Determination of the pressure at which Cs2MnAuCl6 (P-3m1) attains a target mean nearest-neighbour distance

The aim was to find the pressure for which the mean nearest-neighbour distance of Cs2MnAuCl6 (P-3m1) equals 2.643 Å to within 0.004 Å. To this end, PBE calculations were run with Quantum ESPRESSO 7.5. Calculations can be performed only at the following settings: 0, 2, 4, 6 and 8 GPa.

A first calculation was made at 0 GPa, yielding 2.757 Å. A value that is too high has been obtained up to this point. Since pressure usually brings the atoms closer together, the setting 2 GPa is selected next, and the result is 2.710 Å. According to a straight line through the last two runs, the target lies at about 4.9 GPa. The closest setting available, 4 GPa, gave 2.678 Å. A straight line through the last two runs reaches the target at about 6.2 GPa. The nearest available setting, 6 GPa, was used next and gave 2.653 Å. The previous change proved too small. Proceeding in the same direction, a run at 8 GPa was carried out and yielded 2.631 Å. No setting is found that meets the tolerance. The results for the neighbouring settings 6 GPa and 8 GPa enclose the target of 2.643 Å without reaching it closely enough. The best result, 2.653 Å, is recorded for 6 GPa. Linear interpolation gives about 6.9 GPa as the point where the target would be met.